# Selecting one of the sheets that contain oxygen by its ionisation energy

Calculations with HSE06@PBE in GPAW 26.7.0 search 13 sheets that contain oxygen for an ionisation energy of 6.795 eV, within 0.200 eV. One candidate is calculated at a time. The crystal structures had been relaxed with PBE+D3(BJ) before these calculations. Earlier calculations give the band gap of each candidate. The table below lists them.

```
candidate          form  band gap (eV)
CaH2O2     single layer           5.34
BiClO          3 layers           3.64
AsPO4      single layer           6.15
ZnWO4      single layer           5.47
SnO            2 layers           2.83
HfO2       single layer           6.72
CdMoTeO6       2 layers           4.50
H3OF       single layer           9.20
ZnSn2O3        2 layers           1.84
AgNO2          2 layers           2.65
CaCdH4O4       3 layers           4.33
LiPH2O2    single layer           6.81
Si2CO2     single layer           3.95
```

In sheets that contain oxygen, the band gap and the ionisation energy mostly rise together, as earlier results show. Those with a larger band gap thus tend to have a higher ionisation energy. This guided the search.

1. ZnWO4 is calculated first. Its ionisation energy comes out as 8.983 eV.
2. The result is above the target. So the next candidate has a smaller band gap: SnO, at 2.83 eV. It gives 5.785 eV.
3. A straight line through the last two results puts the target at a band gap of about 3.66 eV. Of the remaining candidates, BiClO comes nearest, with 3.64 eV. It gives 8.222 eV.

Of the values computed in three runs, the one for SnO (5.785 eV) came closest. By those results and the search rule, the wanted crystal should have a band gap between 2.83 eV and 3.64 eV. No untried candidate falls there, so the search ends without a result.